At which biaxial strain in the (001) plane does BiSbTe3 (P2_1/m) have a band gap of 0.150 eV, within 0.005 eV? To be answered by PBE+D3(BJ) calculations in VASP. Runs are available only at -1, -0.5, 0 and +0.5 %.

The first calculation, at 0 %, gives 0.180 eV. High by more than the tolerance. Second point at −0.5 %: 0.213 eV. A line through the last two results gives about +0.45 %. Nearest setting is +0.5 %, result 0.148 eV. That meets the tolerance. No further runs needed.